## Searching crystals of three elements for a target shear modulus

We screened 12 crystals of three elements for a shear modulus of 107.54 GPa, within 6.00 GPa, by calculating one candidate at a time with PET-OMat-S in UPET 0.3.1. The mean nearest-neighbour distance of each candidate, known from earlier calculations, is listed below.

| candidate | structure | mean nearest-neighbour distance (Å) |
|---|---|---|
| Al5Ni4Pt | P4/mmm | 2.5194 |
| SrAl2Ag | P4/mmm | 2.9528 |
| ZrIrSi2 | Pmn2_1 | 2.5658 |
| Co9RhIr2 | P-62m | 2.4934 |
| ZrTiC2 | P-3m1 | 2.2587 |
| WMo3N4 | P2/m | 2.1782 |
| MnCoNi6 | P4/mmm | 2.4801 |
| Mn2FeNi | P4/mmm | 2.4768 |
| GaTlBi2 | P3m1 | 2.8661 |
| YZn4Al8 | I4/mmm | 2.6922 |
| Li18Si3Ge5 | P3m1 | 2.5674 |
| CdSn3Te4 | Pm-3m | 3.1687 |

Earlier results for crystals of three elements showed that those with a larger mean nearest-neighbour distance mostly had a lower shear modulus. This trend guided the choice of candidates. First, 61.62 GPa was obtained for Al5Ni4Pt. Since the value fell short of the target, the next candidate was chosen with a smaller mean nearest-neighbour distance. The calculation for WMo3N4 (2.1782 Å) yielded 217.86 GPa. From a straight line through the two latest results, the target was expected near a mean nearest-neighbour distance of 2.4191 Å. We therefore calculated Mn2FeNi, with 2.4768 Å, and obtained 116.74 GPa. Drawing a straight line through the last two results gave an estimated mean nearest-neighbour distance of about 2.5040 Å. The closest remaining candidate was Co9RhIr2, with 2.4934 Å, which gave 107.81 GPa. This value fell within the tolerance, so the crystal was accepted and the search was concluded.